The question is which biaxial strain in the (001) plane gives Ag (fcc) a density of 10.603 g/cm³, with a tolerance of 0.008 g/cm³. WC calculations in SIESTA settle it. Only the settings -3, -2, -1 and 0 % are available for calculation, and no values in between can be run.

A first run at 0 % yields 10.559 g/cm³.

It is known that stretching a crystal usually lowers its density. Because the current value is too low, the next run used -1 % and obtained 10.599 g/cm³.

That result is within the tolerance, and the search stops after two runs.